Finding the pressure at which ZrO2 (fluorite) reaches a target mean nearest-neighbour distance

At which pressure does the mean nearest-neighbour distance of ZrO2 (fluorite) come to 2.1813 Å, within 0.0020 Å? This is determined with PBEsol in ABINIT 10.8.3. Computations were restricted to 0, 4, 8, 12 and 16 GPa.

At 0 GPa, the first run yields 2.1919 Å.

The current value is too high, and pressure usually brings the atoms closer together. Accordingly, 4 GPa is tried next and yields 2.1808 Å. This meets the target within tolerance, which ends the search.